For Al3Ga4As6P (R3m), the pressure that gives a lattice parameter a of 3.9588 Å within 0.0050 Å is determined with SCAN, using VASP. Calculations can be carried out at 0, 1.5, 3 and 6 GPa and at no other settings.

The initial calculation is performed at 0 GPa and yields 3.9880 Å. Because pressure usually shortens the lattice parameters, and the value so far is too high, the search was moved to 1.5 GPa. A value of 3.9619 Å was found. This is within the tolerance, and the search ends after two runs.